I was looking for one among 9 crystals of space group P-3m1 with a band gap of 1.054 eV, to within 0.060 eV. Each candidate was calculated in turn in Quantum ESPRESSO using rev-vdW-DF2. The crystal structures had been relaxed with PBE before these calculations. Each candidate's mean atomic mass was known in advance and is given here.

```
candidate	mean atomic mass (u)
SrMg2N2	32.8
SrMg2Bi2	110.8
SrMg2P2	39.6
SrMg2Sb2	76.0
Nb2WC3	67.6
Ba6Bi2PN	128.7
Al3RhRu2	64.3
AlGaCu2O4	36.0
Al3CoRu2	57.0
```

Among crystals of space group P-3m1, earlier results showed mean atomic mass and band gap mostly moving in opposite directions: a higher mean atomic mass usually meant a smaller band gap. This guided the choice.

1. The first candidate was Ba6Bi2PN, and its band gap came out as 0.423 eV.
2. That was too low, so I took a crystal with a lower mean atomic mass next: SrMg2Sb2, with a mean atomic mass of 76.0 u. It gave 1.048 eV.

That matched the target of 1.054 eV within the tolerance, which made this crystal the answer.